The question now is which of 13 crystals of space group Pm has a formation energy of -0.232 eV/atom, to within 0.050 eV/atom. I calculate the formation energy with PBE+D3(BJ) in GPAW, one candidate at a time.

I already know the mean atomic mass of all candidates. Here it is:

```
candidate,mean atomic mass (u)
SbAsF6,38.8
NbAlBr2N2,51.3
Ti2I3Cl3,72.8
Zr2Hf2Te3Se5,109.8
GaInSeS,73.9
Zr3HfSe6S2,82.5
GeSn3Se3S5,68.8
WMoAs2I2,113.9
Nb2SeS3,60.2
LuVAs2Cl2,74.4
ZrTiSe2S2,60.2
ReWSe4,114.3
Bi4Sb3AsTe6Se6,125.8
```

For crystals of space group Pm, I know from earlier results that the formation energy mostly rises with the mean atomic mass. Where I need a higher formation energy, I pick a candidate whose mean atomic mass is higher.

I start with GaInSeS, whose formation energy comes out at -0.581 eV/atom.

The value falls short, so I look for a higher mean atomic mass and pick Zr3HfSe6S2, at 82.5 u. Its result is -1.433 eV/atom.

This goes against the rule of thumb: Zr3HfSe6S2 takes me further from the target. So the mean atomic mass is not the whole story, and I keep going. Since the value lies below the target, I choose a crystal with a higher mean atomic mass. This is Bi4Sb3AsTe6Se6 (125.8 u), which gives -0.247 eV/atom.

That is within the tolerance, so this is the crystal I was looking for.